**The strain normal to the plane of Al2O3 (R-3c) as a function of biaxial strain in the (0001) plane**

The aim here is to find the biaxial strain in the (0001) plane that gives Al2O3 (R-3c) a strain normal to the plane of 0.557 %, within 0.050 %. I ran the calculations with PET-OMAD-S in UPET 0.3.1. Runs can be done at -1, -0.5, +0.5 and +1 % and at no other setting.

I began with a run at −0.5 % and got 0.272 %. The current value is too low. A crystal that is stretched in a plane usually gets thinner across it, so I chose −1 % as the next setting. It gave 0.549 %. Since this lies within the tolerance, no further runs were needed. The search took two runs in total.